Using PBEsol in VASP, candidates from 10 films with (0001) faces are calculated one after another until one has a work function of 3.435 eV, within 0.070 eV.

Earlier calculations give the following mean nearest-neighbour distance for the candidates.

| candidate | crystal structure | film | mean nearest-neighbour distance (Å) |
|---|---|---|---|
| CrSn2(0001) | – | 10 Å, Cr at the surface | 2.7868 |
| InAu3O2(0001) | R-3m | 13.5 Å | 2.0800 |
| PtRu2(0001) | – | 13 Å, Pt at the surface | 2.6231 |
| Tb(0001) | hcp | 5.6 Å | 3.3081 |
| Ru(0001) | hcp | 4.2 Å | 2.5123 |
| NiSi2(0001) | CdI2 type | 5.3 Å | 2.4236 |
| Mg9Zn6Sn5(0001) | – | 13 Å, Zn at the surface | 2.9000 |
| Mn3Sn(0001) | P6_3/mmc | 4.2 Å | 2.5290 |
| Lu(0001) | hcp | 8.0 Å | 3.3010 |
| AlCu6Sn(0001) | – | 8 Å, Al at the surface | 2.5751 |

Among films with (0001) faces, a larger mean nearest-neighbour distance has mostly gone with a smaller work function in earlier results, and the choice follows this. Calculated first, InAu3O2(0001) has a work function of 4.572 eV. Too high. Next comes PtRu2(0001), with a larger mean nearest-neighbour distance of 2.6231 Å, giving 5.572 eV. This runs against the rule of thumb: PtRu2(0001) lands further from the target. Mean nearest-neighbour distance is not the only factor. Since the value is too high, we choose Lu(0001), whose mean nearest-neighbour distance is larger at 3.3010 Å. Its result is 3.387 eV. This is the crystal the search was for, and no further candidate is checked.